**GaAlP2 (P3m1): setting the density with the biaxial strain in the (0001) plane**

The question here is at which biaxial strain in the (0001) plane the density of GaAlP2 (P3m1) reaches 3.38 g/cm³, within 0.01 g/cm³. We answer it with LDA calculations in GPAW. The available settings are limited to -2, -1, 0, +1 and +2 %.

At 0 %, the first calculation yields 3.28 g/cm³.

Our current value is too low, and stretching a crystal usually lowers its density. The search therefore moves to -2 %, which gives 3.38 g/cm³.

The result is close enough to the target, so we are done after two runs.